Aim: among 9 crystals of space group Pm-3m, find one with a volume per atom of 22.79 Å³, within 0.90 Å³. Candidates are calculated one by one with PBEsol in the unnamed plane-wave code.

Below are the candidates and their already known mean atomic mass.

```
candidate  mean atomic mass (u)
Mn3SnN                       60
Mn3SiN                       41
Cs3AuS                      126
SrB6                         22
Ba3PbO                      127
Mn3ZnN                       49
CaB6                         15
Mn3GeN                       50
P                            31
```

Earlier results for crystals of space group Pm-3m show that those with a higher mean atomic mass mostly have a larger volume per atom. This guides the choice here, though the rule is drawn from crystals of space group Pm-3m only.

First candidate: CaB6. It gives 10.04 Å³. The result falls short. Choosing a higher mean atomic mass leads to Mn3SnN (60 u), which gives 11.12 Å³. That is too low, so next comes a crystal with a higher mean atomic mass: Cs3AuS, at 126 u. It gives 55.99 Å³. The search has come to an end with no match for 22.79 Å³. Judging by the results and the rule behind the search, the mean atomic mass ought to be between 60 u and 126 u. None of the untried candidates sits in that band. Of those tried, Mn3SnN was nearest, with 11.12 Å³.